## Searching films that contain selenium for a wanted electron affinity

This entry searches 11 films that contain selenium for one with an electron affinity of 4.00 eV, allowing 0.04 eV. I calculate candidates in turn with LDA, using VASP. Below, the candidates are listed with their band gap, taken from earlier calculations.

```
candidate          crystal structure                     film  band gap (eV)
Cd3TeSe2(10-10)                    –  11 Å, Te at the surface            0.7
LiSbSe2(010)                      Cm                    8.4 Å            0.2
ScIn3Te2Se2(100)                   –   8 Å, Se at the surface            0.8
YAgSe2(11-20)                   P3m1                    6.2 Å            1.2
Zn4SeS3(11-20)                  P3m1                    9.5 Å            2.3
SnPbSe2(110)                       –   9 Å, Sn at the surface            0.8
Zn3Hg2Te4Se(010)                Imm2                    4.3 Å            1.1
K2Se3(110)                    Cmc2_1                    6.0 Å            1.3
PbSe(110)                  rock salt                   13.1 Å            0.7
CdPbTeSe(11-20)                  R3m                    4.2 Å            1.3
Ge2SnTe2Se(11-20)               P3m1                    4.1 Å            0.6
```

For films that contain selenium, earlier results suggest that a larger band gap mostly goes with a smaller electron affinity, and the choice of candidates follows this.

I start with Cd3TeSe2(10-10), which gives 4.51 eV. That is too high, so the next candidate should have a larger band gap: YAgSe2(11-20), with 1.2 eV. It gives 4.00 eV. This is the crystal that was looked for, so the search ends here.